Tuning the uniaxial stress of MgNi3C (Pm-3m) by strain along [001] under uniaxial stress

I want the strain along [001] under uniaxial stress at which the uniaxial stress of MgNi3C (Pm-3m) reaches 3.7 GPa, within 0.4 GPa. I calculate it with PBE in VASP. My choice is limited to -1.6, -0.8, +0.8 and +1.6 %.

First run, at -1.6 %: -4.5 GPa.

Current result: too low. Because more stretching needs more tensile stress, the next setting is -0.8 %. It gives -2.2 GPa.

Drawing a straight line through the last two results, I expect the target at about +1.25 %. At +1.6 %, the nearest setting, the result is 4.0 GPa.

This is close enough to 3.7 GPa. The search ends after three runs.